Worked example: searching films with (100) faces for a given ionisation energy

The task is to find, among 11 films with (100) faces, a crystal whose ionisation energy is 7.5 eV within 0.1 eV. Each candidate is computed in turn with SCAN in VASP. Structural relaxation was not part of these runs: it had been done before with r2SCAN.

From earlier calculations we already have the band gap for every candidate:

```
candidate       crystal structure             film  band gap (eV)
SiGe(100)                    Ama2  9.8 Å, H-capped           1.21
GaAlAs2(100)               Pmn2_1            4.0 Å           2.01
MgTaNbO6(100)             P-42_1m            9.5 Å           3.22
HfO2(100)                  Pca2_1            7.8 Å           4.54
K2HBrO(100)                P2_1/m           19.0 Å           3.97
CO2(100)                 P4_12_12            8.1 Å           5.35
ZrHfTi2O8(100)               Imm2           10.1 Å           2.03
Al5As3P2(100)               I-4m2            7.9 Å           1.52
ZrSiGe2O8(100)               Cmmm            9.3 Å           1.41
RbKS3(100)                 Cmc2_1           11.0 Å           1.77
Al4GaSb5(100)                Imm2            8.7 Å           0.91
```

Earlier results for films with (100) faces show that those with a larger band gap mostly have a higher ionisation energy. This guides the choice of the next candidate.

A first calculation on Al5As3P2(100) returns 5.7 eV.

As the value falls short of the target, the next candidate should have a larger band gap. This is K2HBrO(100), at 3.97 eV, which gives 4.7 eV.

Here the rule of thumb fails: K2HBrO(100) lies further from the target, so more than band gap matters. The search proceeds. To bring the value up, the next candidate has a larger band gap: CO2(100) (5.35 eV). It returns 8.8 eV.

From a linear estimate, the target corresponds to a band gap near 4.91 eV. The closest remaining crystal is HfO2(100), at 4.54 eV, and its result is 7.5 eV.

Since this crystal meets the target, the search is complete after four runs.